Find the pressure that brings the volume per atom of Si6Ge5C (P3m1) to 20.531 Å³ within 0.060 Å³. Calculations use GFN1-xTB in tblite. Restrict the search to 0, 2, 4 and 6 GPa, since these are the only settings at which runs can be carried out.

Starting at 4 GPa, the calculation gives 20.179 Å³. The current result is too low. Given that pressure lowers the volume per atom, 2 GPa is the sensible next choice, and it yields 20.550 Å³. That lies within the tolerance, and the search is complete after two runs.